Films with (001) faces that contain oxygen: selection by ionisation energy

Among 12 films with (001) faces that contain oxygen, a crystal with an ionisation energy of 4.05 eV, to within 0.10 eV, was sought. Candidates were calculated one after another with PBEsol, using VASP.

The following table records the mean nearest-neighbour distance of the candidates, taken from calculations made earlier.

```
candidate,crystal structure,film,mean nearest-neighbour distance (Å)
LiGaO2(001),P4_12_12,6.4 Å,1.8206
SrO(001),rock salt,12.8 Å,2.5070
Y2HfO5(001),Cmcm,5.4 Å,2.0607
ScNbO4(001),P2/c,10.1 Å,1.9177
MgNb2O5(001),Cmcm,9.8 Å,1.9230
Li2CO3(001),C2/c,5.6 Å,1.4836
CaO(001),rock salt,9.6 Å,2.3379
LiAlO2(001),P4_12_12,6.3 Å,1.7406
SrCO3(001),Pnma,8.4 Å,1.5328
HfTiO4(001),P2_1,5.0 Å,1.9337
CsSbO2(001),C2/c,4.7 Å,2.1671
TiGeO4(001),P2_1/c,7.4 Å,1.8426
```

Earlier results for films with (001) faces that contain oxygen showed that those with a larger mean nearest-neighbour distance mostly had a lower ionisation energy, and this guided the choice of candidates.

SrO(001) was calculated first, and its ionisation energy was found to be 3.64 eV.

Being too low, the result led to the choice of CaO(001), a crystal with a smaller mean nearest-neighbour distance of 2.3379 Å, which yielded 4.09 eV.

With this result the search was complete, as the crystal met the target.